### Finding a suitable density among crystals that contain osmium

Which of 12 crystals that contain osmium has a density of 9.563 g/cm³, within 0.400 g/cm³? The density was calculated for one candidate at a time with PET-OMat-S in UPET. Each candidate is listed below together with its known mean atomic mass.

```json
[
  {"candidate": "K2OsMoO6 (P4/mmm)", "mean atomic mass (u)": 46},
  {"candidate": "Al13Os4 (C2/m)", "mean atomic mass (u)": 65},
  {"candidate": "RuOs3P8 (C2/m)", "mean atomic mass (u)": 77},
  {"candidate": "RuOs (P-3m1)", "mean atomic mass (u)": 146},
  {"candidate": "GaOs3 (P6_3/mmc)", "mean atomic mass (u)": 160},
  {"candidate": "Ta2OsMo (Heusler)", "mean atomic mass (u)": 162},
  {"candidate": "ZrMnOsMo (I-4m2)", "mean atomic mass (u)": 108},
  {"candidate": "OsP2 (Pnnm)", "mean atomic mass (u)": 84},
  {"candidate": "Y4MgScOs2 (R-3m)", "mean atomic mass (u)": 101},
  {"candidate": "Nb3Os (Pm-3n)", "mean atomic mass (u)": 117},
  {"candidate": "Co2Os (C2/c)", "mean atomic mass (u)": 103},
  {"candidate": "Ba2LiOsO6 (Fm-3m)", "mean atomic mass (u)": 57}
]
```

For crystals that contain osmium, earlier results indicate that the density is mostly higher where the mean atomic mass is higher. The choice of candidates follows this tendency.

The search begins with RuOs3P8, which gives 8.535 g/cm³.

As the result falls short of the target, the search moves to a higher mean atomic mass. The next candidate, OsP2 (84 u), yields 9.334 g/cm³.

With 9.334 g/cm³, OsP2 reaches the target of 9.563 g/cm³ after two runs.